The task was to find which of 13 crystals that contain zinc had a band gap of 2.46 eV, within 0.09 eV. The band gap was calculated with r2SCAN in VASP 6.6.1 for one candidate at a time. Before these calculations, the structures were relaxed with PBEsol.

The table below gives the mean atomic mass of every candidate, which was known beforehand.

| candidate | structure | mean atomic mass (u) |
|---|---|---|
| ZnCdO2 | P3m1 | 52.45 |
| La2ZnO4 | I4/mmm | 58.17 |
| Zn2AuPtGe2 | R3m | 111.34 |
| Sr2ZnMoO6 | Fm-3m | 43.26 |
| Zn4SiS6 | Cc | 43.81 |
| Zn2SeS | I-42m | 60.45 |
| TiZn2Pd | P4/mmm | 71.26 |
| Zn4PbS5 | R3m | 62.90 |
| Zn3Te2S | P3m1 | 80.57 |
| Zr6ZnPt | Pm-3 | 100.98 |
| MgSc4ZnSe8 | F-43m | 64.38 |
| MgZnO2 | F-43m | 30.42 |
| Mg3ZnO4 | Pmm2 | 25.29 |

Among crystals that contain zinc, earlier results indicated that the band gap was mostly smaller where the mean atomic mass was higher. The search was guided by this.

The search began with Zn4PbS5. Its band gap was calculated as 0.91 eV.

Because the last result was too low, Mg3ZnO4, with a lower mean atomic mass of 25.29 u, was calculated next and gave 2.43 eV.

This was the crystal we had been looking for, and the search ended there.